**Screening crystals of four elements by band gap**

Here the target is a band gap of 0.7 eV, within 0.1 eV. There are 12 crystals of four elements to choose from. We work through them one at a time with PBE+D3(BJ) in SIESTA. Before these calculations, each crystal structure had been relaxed with PBEsol. We start from the mean atomic mass, which is known for all candidates:

| candidate | structure | mean atomic mass (u) |
|---|---|---|
| ZnCdHg4Se6 | Cm | 121 |
| Al2GaIn2N5 | R3m | 42 |
| AlGaBN3 | Pm | 25 |
| Ga3SbAsP | Cm | 73 |
| Al4Sb2AsP | Pm | 57 |
| Al3SbAsP | Cm | 51 |
| SiGe3N4O2 | P1 | 33 |
| B3SbAsP | Cm | 43 |
| In3SbAsP | Cm | 95 |
| MgZnSn2O6 | R3 | 42 |
| Sr2Li2TeC | Pmn2_1 | 55 |
| Cs4SnPb3Cl12 | Im-3m | 85 |

Among crystals of four elements, a higher mean atomic mass mostly goes with a smaller band gap. We use this to choose the next candidate.

Our first choice is Al2GaIn2N5. The calculation gives 0.9 eV. The result is above the target. We move to Al3SbAsP, with a higher mean atomic mass of 51 u. Its result is 0.9 eV. This is above the target. Next comes Al4Sb2AsP, whose mean atomic mass is higher: 57 u. It gives 0.5 eV. A straight line through the last two results puts the target at a mean atomic mass of about 54 u. Of the candidates left, Sr2Li2TeC comes nearest, at 55 u, and it gave 0.6 eV. The search ends here. This crystal is the one.